Which of 10 crystals that contain zirconium has a band gap of 2.691 eV, to within 0.100 eV? Each candidate is calculated in turn with PBEsol in Quantum ESPRESSO. The crystal structures were relaxed beforehand with PBE. Known values of mean atomic mass for the candidates are as follows.

```
candidate           mean atomic mass (u)
ZrTa2C3 (C2/c)                     81.53
ZrHfIn2Si2 (P-3m1)                 92.59
K2ZrAl2O6 (R-3m)                   29.03
ZrHfO4 (Pc)                        55.62
ZrHfCo4Si4 (Cmmm)                  61.78
ZrTi3Si4 (Pmm2)                    43.40
ZrSe2 (P4_2/nmc)                   83.06
ZrTa3Si4 (Pmm2)                    93.30
Ca2Zr2SO5 (Pmn2_1)                 37.47
ZrO2 (fluorite)                    41.07
```

For crystals that contain zirconium, previous results suggest that the band gap is mostly smaller when the mean atomic mass is higher, and the candidates are chosen with this in mind.

1. The first calculation, for ZrHfCo4Si4, gives a band gap of 0.000 eV.
2. The value is below the target. The next candidate has a lower mean atomic mass: Ca2Zr2SO5, at 37.47 u, which gives 2.648 eV.

The search is complete after two runs, as this is the crystal sought.